### Pressure required for a given band gap in ScTa2AlO8 (P2)

Target: band gap of ScTa2AlO8 (P2) equal to 3.706 eV, within 0.010 eV. The pressure needed is found from PBEsol calculations in Quantum ESPRESSO 7.5. The available settings are limited to 0, 4, 8 and 12 GPa.

The search begins at 0 GPa, which gives 3.554 eV. The first run was made at an end of the available range and gave a value that was too low, so only settings on one side remain. 4 GPa was run next and gave 3.626 eV.

The linear estimate is about 8.4 GPa. Nearest setting: 8 GPa. Result: 3.706 eV. This falls within the tolerance, so no further settings were tried.